Tuning the minimum direct gap of Rb2CaHfSe4 (C2/m) by strain along [100] under uniaxial stress

At what strain along [100] under uniaxial stress does Rb2CaHfSe4 (C2/m) attain a minimum direct gap of 1.081 eV, to within 0.007 eV? Calculations with PBE in GPAW 26.7.0 are used to answer this. Calculations are available only at the following settings: 0, +1.2, +2.4 and +3.6 %.

The initial setting is +3.6 %. This gives 1.001 eV. The first run lay at the limit of the available settings, and its value is too low. Of the settings left, +2.4 % is taken next. The result is 1.031 eV. The last two results, joined by a straight line, point to about +0.4 %. Calculation at the nearest available setting, 0 %, returns 1.095 eV. With the target bracketed by the runs at 0 % and +2.4 %, the calculation is repeated at +1.2 %, which lies in between, and gives 1.062 eV. The adjacent settings 0 % and +1.2 % enclose the target of 1.081 eV between their results, and no further setting lies between them. Neither result is within the tolerance. The closest result is that of 0 %, 1.095 eV, and a straight line between the two reaches the target near +0.5 %.